## Selecting from films that contain selenium by ionisation energy

Which of 10 films that contain selenium has an ionisation energy of 5.81 eV, within 0.07 eV? We calculated the ionisation energy with r2SCAN in the unnamed plane-wave code, one candidate at a time.

We list below the mean nearest-neighbour distance of each candidate. The values come from earlier calculations.

```
candidate,crystal structure,film,mean nearest-neighbour distance (Å)
Mg2Zn2HgSe5(100),I-4m2,6.2 Å,2.48
Cu2SiSe3(010),Cc,17.4 Å,2.31
Zr2SeO3(010),–,"10 Å, Se at the surface",2.21
SnPbSe2(11-20),R-3m,17.3 Å,2.81
Cd4HgTe4Se(100),Imm2,4.5 Å,2.70
CdSe(11-20),NiAs type,10.2 Å,2.67
Ba2HfSe4(100),I4/mmm,7.7 Å,2.78
Mg2Zn2SeS3(11-20),P3m1,7.9 Å,2.34
Zn4BeTe2Se3(100),Imm2,8.1 Å,2.40
BiAsSe(110),Pnma,3.5 Å,2.56
```

Among films that contain selenium, a larger mean nearest-neighbour distance mostly goes with a lower ionisation energy, according to earlier results. This trend guided the search.

The first calculation, for Cd4HgTe4Se(100), gives 5.62 eV.

The result falls short of the target. CdSe(11-20), with its smaller mean nearest-neighbour distance of 2.67 Å, gives 5.85 eV.

The result is within the tolerance, so the search ends with this crystal after two runs.